We ask at which shear strain between [001] and [010] the band gap of Al2Ga2AsP3 (Amm2) reaches 0.99 eV, within 0.01 eV, and answer this with PBEsol calculations in VASP 6.6.1. Calculations are available only at the following settings: 0, +1.8, +3.6 and +5.4 %.

At 0 %, the initial run returns 1.22 eV.

With the extreme setting already giving too high a value, the search can only proceed in one direction. The next run therefore uses +3.6 %, and the value it gives is 1.12 eV.

The change was in the right direction but too small, so we go on to +5.4 % and obtain 0.99 eV.

That result is close enough to the target, so no further runs are needed. In total the search took three runs.